**Finding a crystal with a chosen band gap among crystals that contain zinc**

Which of 15 crystals that contain zinc has a band gap of 0.37 eV, to within 0.06 eV? We calculate the band gap for one candidate at a time, using LDA in CP2K 2026.2. We start from structures that had already been relaxed with r2SCAN. The table below gives the mean atomic mass of each candidate, which is known in advance.

| candidate | structure | mean atomic mass (u) |
|---|---|---|
| Mg3Zn3Cd2O8 | Cm | 38.9 |
| MgZn4S3O2 | Imm2 | 41.4 |
| Zn3CdTe2Se2 | Pm | 90.2 |
| Zn5SeS4 | Imm2 | 53.4 |
| MgZn7O8 | Cm | 38.1 |
| Cu2ZnSnSe4 | I-42m | 78.4 |
| Zn3Sb2 | Pn-3m | 87.9 |
| Zn4SiGeSn2N8 | P1 | 44.5 |
| MgZn4O5 | R-3m | 36.6 |
| ZnMoN2 | P6_3/mmc | 47.3 |
| ZnP4 | P4_12_12 | 37.9 |
| MgZn2 | C2/c | 51.7 |
| MgZn3Cd2O6 | Cm | 45.1 |
| Zn3Pb3TeS5 | P3m1 | 92.1 |
| ZnCu2GeTe4 | I-4 | 96.9 |

Earlier results for crystals that contain zinc show that mean atomic mass and band gap mostly move in opposite directions, so that a higher mean atomic mass tends to go with a smaller value of band gap. We use this to guide the choice among the candidates.

The first candidate is MgZn2, and its band gap comes out as 0.00 eV. This is too low, so we turn to a crystal with a lower mean atomic mass: MgZn4O5, whose mean atomic mass is 36.6 u. It gives 1.29 eV. A straight line through the last two results puts the target at a mean atomic mass of about 47.4 u. Of the candidates left, ZnMoN2 comes nearest with 47.3 u, and it gives 0.23 eV. If the last two results are joined by a straight line, the target falls at a mean atomic mass of about 45.9 u. The remaining candidate closest to this is MgZn3Cd2O6, with 45.1 u, and we find 0.41 eV. The result meets the condition, so this is the crystal sought, found after four runs.